Tuning the lattice parameter c of BiSbTe3 (Cm) through the pressure

The aim of this part of the work was to locate the pressure for which the lattice parameter c of BiSbTe3 (Cm) equals 9.307 Å within a tolerance of 0.020 Å. The calculations were carried out with PBE+D3(BJ) in VASP 6.6.1. Since runs are possible only at 0, 1, 2 and 3 GPa, the answer is restricted to these values.

We began at 0 GPa, where the calculation yields 9.683 Å. It is known that pressure usually shortens the lattice parameters. As the current result was too high, this pointed to 2 GPa as the next setting, and the run there gave 9.408 Å. From a linear estimate through the previous two runs, the target should lie at about 2.7 GPa. The closest setting that can be used is 3 GPa, and it gives 9.310 Å. The result is thus within the tolerance, and the search concluded after three runs in total.